Selecting among crystals of two elements by transverse speed of sound

The aim is to find, among 12 crystals of two elements, one whose transverse speed of sound equals 1.24 km/s within 0.20 km/s. Candidates are calculated one at a time with r2SCAN, using the unnamed plane-wave code.

Earlier calculations provide the mean nearest-neighbour distance of each candidate, listed as follows.

| candidate | mean nearest-neighbour distance (Å) |
|---|---|
| Cr3Si (Pm-3n) | 2.3060 |
| Ga2Ru (P4/mmm) | 2.5359 |
| MgB2 (P6/mmm) | 2.0121 |
| MoO3 (Cmcm) | 1.7646 |
| SrO2 (I4/mmm) | 1.8567 |
| TiN (rock salt) | 2.1163 |
| GaSb (zinc blende) | 2.6552 |
| CdTe (P3_221) | 2.8702 |
| Nb2W3 (R-3m) | 2.7596 |
| V7Cu (I4/mmm) | 2.5329 |
| SiGe3 (P-4m2) | 2.4191 |
| InSn (NiAs type) | 3.0818 |

Earlier results for crystals of two elements link a larger mean nearest-neighbour distance to a lower transverse speed of sound in most cases, and the candidates are chosen accordingly.

As the first candidate, Cr3Si has a transverse speed of sound of 5.02 km/s. Being above the target, the result calls for a larger mean nearest-neighbour distance. The next candidate, InSn at 3.0818 Å, gives 1.27 km/s. The search is thus complete after two runs, with this crystal as the result.